Finding the biaxial strain in the (010) plane that gives W2TeS3 (Imm2) the wanted density

For W2TeS3 (Imm2), which biaxial strain in the (010) plane gives a density of 8.230 g/cm³ within 0.020 g/cm³? Calculations with MACE-MPA-0+D3(BJ) in MACE answer this. We can run at -0.8, 0, +0.8 and +1.6 % and at no other setting.

Run 1 at +1.6 % gives 8.200 g/cm³. The value so far is too low. Since stretching a crystal usually lowers its density, the next setting is +0.8 %. It gives 8.282 g/cm³. The search ends without a match. +0.8 % and +1.6 % are neighbours, and their results bracket 8.230 g/cm³. Both miss the tolerance. The closest is +1.6 % at 8.200 g/cm³. Linear interpolation puts the target near +1.31 %.